**Finding the pressure that gives LaHf3Bi5 (P-62m) a target mean nearest-neighbour distance**

The aim of this search is to find the pressure at which the mean nearest-neighbour distance of LaHf3Bi5 (P-62m) reaches 2.8834 Å, within 0.0030 Å. Each run is a PBE calculation in VASP 6.6.1. Runs are available only at the following settings: 0, 1.5, 3 and 4.5 GPa.

A first run is made at 1.5 GPa. It gives 2.8572 Å. The next setting follows from the fact that pressure usually brings the atoms closer together. Since the value so far is too low, the run is made at 0 GPa, and the result is 2.8836 Å. This value matches 2.8834 Å within the tolerance, which ends the search. An interpolation between the runs puts the point of exactly 2.8834 Å at about 0.01 GPa.